Target: a mean nearest-neighbour distance of 2.5802 Å (tolerance 0.0070 Å) for MgS (rock salt), adjusted through the share of S replaced by Se. Method: LDA, CP2K. The computed settings are restricted to 0, 50, 75 and 100 %.

The first run, at 75 %, gives 2.6894 Å. Too high. With only one run, the direction is unknown, so 0 % was tried next. The result is 2.5841 Å. This meets the target within the tolerance, so the search terminates.